The question is at which number of layers the band gap of SnF4 (I4/mmm) reaches 4.37 eV, within 0.04 eV. I answered it with r2SCAN+D3(BJ) calculations in the unnamed plane-wave code. Only 1, 2, 3 and 4 layers are available as settings for the runs.

The first run, at 1 layer, gives 5.12 eV.

The first result, taken at the outermost setting, exceeded the target. The search can only move one way from there, so 2 layers followed, giving 4.71 eV.

The last step went the right way but not far enough, so the next run is at 4 layers, further along. It gives 4.37 eV.

That is within the tolerance, so the search stops here.